## Finding the share of Rh replaced by Cu that gives Rh (fcc) a chosen Young's modulus

This section looks for the share of Rh replaced by Cu that gives Rh (fcc) a Young's modulus of 161 GPa, allowing a tolerance of 8 GPa. The calculations were carried out with PBEsol in VASP. It should be said that runs could only be carried out at 0, 25, 50 and 100 %, and no intermediate settings were considered.

The first run, at 50 %, gives 178 GPa. As the value is too high and the right direction is not yet known, the next run was at 25 %. It gives 283 GPa. The value moved away from the target, so 100 %, on the opposite side, was tried next and gives 158 GPa. Since this is within the tolerance, the search stopped at this point, having taken three runs.